Screening of crystals of space group P4/mmm for a target Debye temperature

Among 9 crystals of space group P4/mmm, the one with a Debye temperature of 257 K, within 10 K, is sought. The Debye temperature is calculated for one candidate at a time with MACE-MPA-0 in MACE 0.3.16.

The following table gives the known mean atomic mass of each candidate.

```
candidate  mean atomic mass (u)
Ca2SnPBr3                    67
NaNdBiI                     126
Sc2AlGaN4                    30
TiNi2W                       87
V13Ni3                       52
ZrTaB2                       73
Ta2FeRu                     130
ZrNbRu2                      97
BaZrSeO2                     68
```

In earlier results for crystals of space group P4/mmm, the mean atomic mass and the Debye temperature mostly change in opposite directions. This relation, limited to crystals of space group P4/mmm, served as a guide in the search. Starting with V13Ni3, a value of 414 K is obtained. This result is too high, so a crystal with a higher mean atomic mass is taken next: TiNi2W, with a mean atomic mass of 87 u. It gives 359 K. A crystal with a higher mean atomic mass is required because the result lies above the target. NaNdBiI, with a mean atomic mass of 126 u, is calculated next and gives 168 K. Assuming a linear relation between the last two points, the target corresponds to a mean atomic mass of roughly 108 u. Among the candidates left, ZrNbRu2 is closest at 97 u, and it yields 260 K. This crystal is thus the one sought, and no further candidates were calculated. In total, four runs were made.